At what strain along [0001] under uniaxial stress does MgZnSeS (P3m1) reach a minimum direct gap of 2.09 eV, to within 0.01 eV? To find out, we run vdW-DF-C09 calculations in SIESTA at several settings. The set of settings that can be run is fixed to -0.8, 0, +0.8 and +1.6 %.

Our first setting is 0 %, which gives 2.07 eV. That is too low, and one run does not tell us which way to go, so we try +0.8 % next. It gives 2.03 eV. We reverse the direction of the search and run at −0.8 %. There the value is 2.09 eV. That is close enough to 2.09 eV, and the search ends after three runs.